I searched 14 crystals that contain phosphorus for one with an effective hole mass of 0.46 mₑ, allowing 0.04 mₑ either way. The effective hole mass of each candidate came from a separate PBEsol calculation in GPAW. We already have the minimum direct gap of each candidate from previous calculations. They are:

| candidate | structure | minimum direct gap (eV) |
|---|---|---|
| SbPS4 | I-4 | 0.854 |
| InPO4 | I4_1/amd | 3.122 |
| Zn2PI | P3m1 | 0.747 |
| BeCdSi2P4 | I-4 | 1.323 |
| Al3InAs3P | Pm | 1.191 |
| Al5AsP4 | Imm2 | 1.292 |
| ZrCoP | half-Heusler | 2.032 |
| GaBP2 | P-4m2 | 0.704 |
| Al2GaP3 | I-4m2 | 1.775 |
| Al2PN | P-4m2 | 1.731 |
| KSnP | P6_3mc | 0.935 |
| Al6Sb3As2P | Cm | 0.415 |
| Al3As2P | I-4m2 | 1.711 |
| Ga4As3P | Pc | 0.785 |

Among crystals that contain phosphorus, a larger minimum direct gap has mostly gone with a larger effective hole mass in earlier results. I used that to guide the choice.

1. For the first run I took Ga4As3P, and the result is 0.11 mₑ.
2. That is too low, so the next candidate should have a larger minimum direct gap: KSnP, with a minimum direct gap of 0.935 eV. It gives 0.39 mₑ.
3. The result is below the target. I therefore moved to a crystal with a larger minimum direct gap, namely Al5AsP4 (1.292 eV), which gives 0.44 mₑ.

That is close enough to 0.46 mₑ, so the search stops with this crystal.